Tuning the band gap of YN (rock salt) through the thickness of a film with (001) faces

To find the thickness of a film with (001) faces at which YN (rock salt) attains a band gap of 0.417 eV, within 0.008 eV, we performed a series of BLYP calculations with SIESTA 5.4.2. Prior to these calculations, the crystal structures were relaxed with r2SCAN. Since runs are possible only at 7.3, 9.7, 12.1 and 14.6 Å, the answer is restricted to these values.

At 14.6 Å, the initial run gives 0.270 eV. With the first run at the edge of the range giving too low a value, the search could continue in one direction only, and the run at 9.7 Å then gave 0.348 eV. The last step moved the value in the right direction but not far enough, so we continued to 7.3 Å, which gives 0.421 eV. This is close enough to the target of 0.417 eV to fall within the tolerance, which ended the search.